**A target minimum direct gap among crystals of four elements**

We look for a minimum direct gap of 1.7 eV, within 0.1 eV, among 8 crystals of four elements. The candidates are calculated one after the other with HSEsol, run in VASP 6.6.1. These results rest on structures relaxed with r2SCAN+rVV10, which is another method than the one used here.

The mean atomic mass is already known for every candidate. It is listed below.

| candidate | structure | mean atomic mass (u) |
|---|---|---|
| ScGeBi3Se7 | P3m1 | 108 |
| ScGe2SbS5 | P3m1 | 52 |
| GeSnTeSe | P-6m2 | 99 |
| Sn3Bi6Te11Se | Cm | 147 |
| Sn3Sb6Te11Se | Cm | 122 |
| Ge2BiSb3Te8 | Pm | 124 |
| Al2B4As3N3 | Amm2 | 30 |
| ScGe2SbSe5 | P3m1 | 79 |

Earlier results for crystals of four elements show that those with a higher mean atomic mass mostly have a smaller minimum direct gap. We use this to guide the choice. The first candidate is ScGe2SbSe5, which gives 0.9 eV. That is too low, so next we pick a crystal with a lower mean atomic mass: Al2B4As3N3, at 30 u. It gives 1.7 eV. That value is near enough to the target, and we stop here with this crystal.